## Worked exercise: searching crystals that contain arsenic for a given mean nearest-neighbour distance

The task is to find, among 14 crystals that contain arsenic, one whose mean nearest-neighbour distance is 2.471 Å to within 0.030 Å. Each candidate is calculated in turn with r2SCAN in VASP 6.6.1.

We already know the mean atomic mass of all candidates:

| candidate | structure | mean atomic mass (u) |
|---|---|---|
| SrSn2As2 | R-3m | 94.98 |
| ScAl2InAs4 | I4/mmm | 64.18 |
| Co2Pd2BiSbAs2 | Pmm2 | 101.41 |
| Al4SbAs2P | P-42m | 51.31 |
| Al2GaBiAs2 | P3m1 | 80.42 |
| Zn2SnPbAs4 | Ama2 | 94.54 |
| ErAs | rock salt | 121.09 |
| Mg6Sb3As | R-3m | 58.60 |
| CsLaNi4As4 | C2/m | 80.63 |
| Al2Ga3InAs3N3 | P31m | 53.73 |
| B2SbAs | Pm | 54.58 |
| BaSrAs2O6 | Cm | 47.08 |
| MgSnAs2 | R3m | 73.21 |
| La2As | I4/mmm | 117.58 |

We can be guided by a trend seen before in crystals that contain arsenic: those with a higher mean atomic mass mostly have a larger mean nearest-neighbour distance.

A calculation for Zn2SnPbAs4 comes first and yields 2.513 Å. The result is above the target. The next candidate should have a lower mean atomic mass, so we take Al2GaBiAs2 (80.42 u) and obtain 2.503 Å. This is too high, so we turn to a crystal with a lower mean atomic mass: ScAl2InAs4, with 64.18 u. It gives 2.728 Å. The value for ScAl2InAs4 is further from the target than before. This shows that the mean atomic mass alone does not fix the result, and the search continues. We are above the target, so we move to Al4SbAs2P, with a lower mean atomic mass of 51.31 u. Its result is 2.454 Å. That matches the target of 2.471 Å, and the search is complete.